The question for this entry: which of 11 crystals that contain cadmium has a formation energy of −1.6507 eV/atom, within 0.0700 eV/atom? We calculate the formation energy with PBEsol in VASP, one candidate at a time.

Before starting, it helps to have the mean nearest-neighbour distance of each candidate at hand. These values come from earlier calculations:

| candidate | mean nearest-neighbour distance (Å) |
|---|---|
| Cd2SiSnAs4 (Ama2) | 2.447 |
| ZnCdPt2 (P4/mmm) | 2.686 |
| MgCd2S3 (I-4m2) | 2.486 |
| CdWSe4 (Pnc2) | 2.521 |
| MgCd5Te3Se3 (P3m1) | 2.695 |
| CdPb2 (I4/mmm) | 3.226 |
| ZrCdO3 (R32) | 2.121 |
| LaTaCd2N4 (I-4m2) | 2.207 |
| CdSnSb2 (Amm2) | 2.785 |
| Cd4AuRh (I422) | 2.785 |
| Cd7Se2S5 (R3m) | 2.545 |

A useful guide for crystals that contain cadmium: in earlier results, a larger mean nearest-neighbour distance mostly came with a higher formation energy. We choose candidates with this in mind.

First up is Cd2SiSnAs4, with a result of −0.0532 eV/atom.

Too high. The next candidate is ZrCdO3, with a smaller mean nearest-neighbour distance of 2.121 Å, and it gives −2.4925 eV/atom.

Drawing a straight line through the last two points, we expect the target near a mean nearest-neighbour distance of 2.234 Å. So we take LaTaCd2N4 (2.207 Å) and get −0.4907 eV/atom.

This search ended without a match. Going by the results so far and the rule that guided the search, the crystal we want should have a mean nearest-neighbour distance between 2.121 Å and 2.207 Å, but none of the candidates we have not yet tried falls in that range. The closest we came was ZrCdO3, at −2.4925 eV/atom.